Finding the biaxial strain in the (11-20) plane that gives WMo2N3 (P-6m2) the wanted density

To find the biaxial strain in the (11-20) plane that brings the density of WMo2N3 (P-6m2) to 12.04 g/cm³, within a tolerance of 0.03 g/cm³, a sequence of PBEsol calculations was run with VASP. It should be kept in mind that the available settings are limited to -2, -1, 0, +1 and +2 %.

At 0 %, the initial calculation yields 11.73 g/cm³. The result so far was too low, and since stretching a crystal usually lowers its density, the next run used -2 %, which gave 12.02 g/cm³. As this result falls within the tolerance around the target of 12.04 g/cm³, the search stopped at this point.